For Sr2TiO4 (I4/mmm) I look for the strain along [001] under uniaxial stress that brings the volume per atom to 13.563 Å³ within 0.005 Å³. The runs are PET-MAD-S 1.6 calculations done in UPET 0.3.1. Calculations can be done at -1.5, -1, -0.5 and 0 % and at no other settings.

The run at 0 % comes first and gives 13.630 Å³. The value so far is too high. Since stretching a crystal usually gives it more volume, I move to −1 %, which gives 13.562 Å³. This meets the target of 13.563 Å³ within the tolerance, so no further run is needed.